The aim was a lattice parameter b of 3.0183 Å for AlInCu2O4 (P2/m), within 0.0020 Å, by adjusting the pressure. All runs were PBEsol calculations in VASP. The set-up only allows runs at 0, 1.5, 3 and 4.5 GPa, so I can't check any intermediate values.

At 0 GPa, the starting point, the result was 3.0604 Å. Because pressure usually shortens the lattice parameters, a value that is too high tells you which side of the range to search. I therefore went to 3 GPa and got 3.0314 Å.

A straight line through the last two runs reaches the target at about 4.4 GPa. The nearest available setting is 4.5 GPa, which gave 3.0177 Å. That falls within the tolerance, so no further runs were needed.